Exercise: which of 14 crystals that contain lutetium has a band gap of 0.72 eV, within 0.10 eV? The band gap is calculated with PBE in FLEUR MaX-R8.1, one candidate at a time. A separate method, PBEsol, was used to relax the structures first.

The candidates, with their known mean atomic mass:

| candidate | structure | mean atomic mass (u) |
|---|---|---|
| Lu4P2O3 | P-6m2 | 90 |
| LuTiGe | P4/nmm | 98 |
| LuAuSn | P6_3mc | 164 |
| LuYO3 | I4/mcm | 62 |
| LuGa3O6 | Cm | 48 |
| Lu2YScO6 | R32 | 58 |
| LuInTe2 | I4/mcm | 136 |
| LuGaAsP | Pmm2 | 88 |
| LaLuO3 | P3m1 | 72 |
| KLuS2 | R-3m | 70 |
| LuAg2 | I4/mmm | 130 |
| Lu3InN4 | I4/mmm | 87 |
| LuS | rock salt | 104 |
| LaLuO3 | P6_3/mmc | 72 |

Use the trend found earlier for crystals that contain lutetium: a higher mean atomic mass mostly means a smaller band gap.

The first candidate is LuInTe2, with a band gap of 0.00 eV. Too low, so the next pick has a lower mean atomic mass: LuAg2, 130 u, giving 0.00 eV. The result is below the target, so we move to a lower mean atomic mass and take LuS, at 104 u. Result: 0.00 eV. Since the value is too low, LuGaAsP follows, its mean atomic mass being lower at 88 u. It yields 0.19 eV. To bring the value up, we choose a lower mean atomic mass. LaLuO3 (P3m1) has 72 u and gives 4.11 eV. Linear estimate from the last two results: a mean atomic mass of about 86 u. The closest remaining candidate is Lu3InN4, at 87 u. It gives 0.68 eV. The search ends here: this crystal is the one sought, after six runs.